At which thickness of a film with (001) faces does ZrGeO4 (I4_1/a) have an electron affinity of 3.14 eV? Tolerance 0.01 eV. Runs use HSE06@PBE in GPAW. Relaxation was done separately, with PBEsol. The available settings are 5.3, 7.9, 10.5 and 13.2 Å. Nothing in between can be run.

At 7.9 Å the value is 3.02 eV. Under the target. A second setting is needed, 13.2 Å. Result is 2.92 eV. Last step made it worse. Reversed to 5.3 Å. Value: 3.14 eV. The result is within the tolerance. The search is finished after three runs.